For BP (zinc blende), the share of B replaced by Ga giving a mean nearest-neighbour distance of 2.1140 Å, within 0.0200 Å, was sought. The runs used PBE in CP2K. Runs were available for 0, 25, 50, 75 and 100 %, and only for these.

The search began at 0 %, which gave 1.9697 Å.

With the first run at the end of the range and its value too low, only one direction was left to search. The run at 50 % followed and returned 2.1257 Å.

Since this met the target within the tolerance, the search was complete after two runs.